### The minimum direct gap of crystals that contain selenium and the choice of a crystal

Which of 12 crystals that contain selenium reaches a minimum direct gap of 0.933 eV, within 0.040 eV, is settled by calculation. With PBE in VASP, the candidates are treated one at a time. A word on the structures: they were relaxed with LDA before the calculations reported here. The following table lists the known mean atomic mass of every candidate.

```
candidate           mean atomic mass (u)
MgZn3Pb2Se6 (P31m)                  92.4
Cd4HgSeS4 (I-4m2)                   85.7
Mg3Zn5Te6Se2 (R3m)                  82.7
Pb3TeSeS (P3m1)                    143.4
MgZn3Cd2Se6 (P31m)                  76.6
MgZn3Hg2Se6 (P31m)                  91.3
MgCd4SeS4 (I-4m2)                   68.1
Zr3HfSe8 (P-4m2)                    90.3
Pb2SeS (C2/m)                      131.4
K2Se3 (Cmc2_1)                      63.0
Pb2TeSe (R-3m)                     155.2
Cd4PbSeS4 (I-4m2)                   86.4
```

Earlier results for crystals that contain selenium show that those with a higher mean atomic mass mostly have a smaller minimum direct gap. This guides the choice of the next candidate.

1. Starting with MgZn3Cd2Se6, we find a minimum direct gap of 1.251 eV.
2. The result lies above the target. We therefore turn to a crystal with a higher mean atomic mass, namely MgZn3Pb2Se6 (92.4 u), and obtain 0.712 eV.
3. By a linear estimate the target should lie at a mean atomic mass of about 85.9 u. No remaining candidate is closer than Cd4HgSeS4, at 85.7 u, and its result is 0.735 eV.
4. To bring the value up, we move to a lower mean atomic mass and take Mg3Zn5Te6Se2, at 82.7 u. The calculation gives 0.930 eV.

This crystal is therefore the one we were looking for.